Task: find the strain along [11-20] under uniaxial stress that gave Ti5Al2C3 (R-3m) a volume per atom of 13.15 Å³, to within 0.01 Å³. The calculations were done with HSE06 in the unnamed code. Runs could be carried out only at -1, 0, +1 and +2 %, so the search was restricted to these settings.

Starting at 0 %, we found 12.98 Å³. At this stage the value was too low. It is known that stretching a crystal usually gives it more volume. The search therefore continued with +2 %, and the result was 13.15 Å³. With the result inside the tolerance around the target of 13.15 Å³, the search finished after two runs.